Finding the biaxial strain in the (11-20) plane at which Si3GeSnC3 (P3m1) reaches a set density

Goal: a density of 4.52 g/cm³ for Si3GeSnC3 (P3m1), within 0.02 g/cm³, by adjusting the biaxial strain in the (11-20) plane. All runs use PET-OMat-S in UPET. In this workflow I am limited to the settings -1.2, 0, +1.2 and +2.4 %.

My first run is at +1.2 % and gives 4.47 g/cm³. The value so far is too low. Since stretching a crystal usually lowers its density, I moved to -1.2 %, which gave 4.62 g/cm³. A straight line through the last two runs reaches the target at about +0.4 %. The nearest available setting is 0 %, which gives 4.55 g/cm³. No setting meets the target. Settings 0 % and +1.2 % are neighbours, and 4.52 g/cm³ falls between their results, yet both miss by more than the tolerance. I report 0 % as the closest, at 4.55 g/cm³, and note that linear interpolation puts the target near +0.5 %.